A target minimum direct gap among crystals that contain strontium

Which of 9 crystals that contain strontium has a minimum direct gap of 2.50 eV, within 0.05 eV? We calculate the minimum direct gap with revPBE in ABINIT, one candidate after another. Before these calculations, the crystal structures are relaxed with PBE. For all candidates, the mean atomic mass is known in advance, as the following table shows.

```json
[
  {"candidate": "SrSb2O6", "structure": "P-31m", "mean atomic mass (u)": 47},
  {"candidate": "SrCaTi2O6", "structure": "Fm-3m", "mean atomic mass (u)": 32},
  {"candidate": "Sr3Ti2O7", "structure": "I4/mmm", "mean atomic mass (u)": 39},
  {"candidate": "BaSrHfTiO6", "structure": "F-43m", "mean atomic mass (u)": 55},
  {"candidate": "SrCaTi2O6", "structure": "P4mm", "mean atomic mass (u)": 32},
  {"candidate": "SrTi2SnO6", "structure": "Fm-3m", "mean atomic mass (u)": 40},
  {"candidate": "SrTi2PbO6", "structure": "Fm-3m", "mean atomic mass (u)": 49},
  {"candidate": "BaSrTi2O6", "structure": "Fm-3m", "mean atomic mass (u)": 42},
  {"candidate": "BaSrHfSnO6", "structure": "F-43m", "mean atomic mass (u)": 62}
]
```

For crystals that contain strontium, earlier results link a higher mean atomic mass to a mostly larger minimum direct gap, and the search relies on this link. We calculate SrTi2SnO6 first and obtain 1.67 eV. This is too low, so we turn to a crystal with a higher mean atomic mass: SrTi2PbO6, with 49 u, which gives 1.96 eV. The result is too low. A higher mean atomic mass points to BaSrHfTiO6, with 55 u, and the calculation gives 2.52 eV. The value lies within the tolerance, so this is the crystal in question and no further candidates need checking.